## Which biaxial strain in the plane normal to [001] brings the volume per atom of TiAl (P4/mmm) to its target value

At what biaxial strain in the plane normal to [001] does the volume per atom of TiAl (P4/mmm) come to 15.17 Å³, within 0.03 Å³? To answer this, we ran calculations with LDA in the unnamed plane-wave code at a sequence of settings. The calculations could only be carried out at -3, -2.5, -2, -1.5, -1, -0.5, 0, +1, +2.5 and +3 %, so the answer has to be read from these settings.

The search opened with a run at 0 %, which gave 15.31 Å³. Since stretching a crystal usually gives it more volume, and the value found so far was too high, the search shifted to -2 %, where the result was 15.02 Å³. A linear estimate from the latest two points places the target at roughly -0.97 %, and the run at the nearest setting, -1 %, returned 15.17 Å³. This lies within the tolerance, so the search ended here after three runs.

All of the runs described above appear in the next table, listed in the sequence in which they were made.

| strain (%) | volume per atom (Å³) |
|---|---|
| 0 | 15.31 |
| -2 | 15.02 |
| -1 | 15.17 |